We look for the isotropic strain that gives BN (P6_3/mmc) a shortest interatomic distance of 1.452 Å, to within 0.002 Å. Each run is a PBEsol calculation in the unnamed plane-wave code. The choice of settings is fixed. Calculations can be done at 0, +0.6, +1.2, +1.8, +2.4 and +3 %, and at no other values.

Run one is at +1.8 %. It yields 1.470 Å. Our value is too high. Because stretching the lattice lengthens the bonds, the search moves toward +1.2 %. That run gives 1.461 Å. The linear estimate from the last two runs is +0.60 %. Nearest to that is +0.6 %, which gives 1.452 Å. Close enough. The target of 1.452 Å is reached, and the search ends after three runs.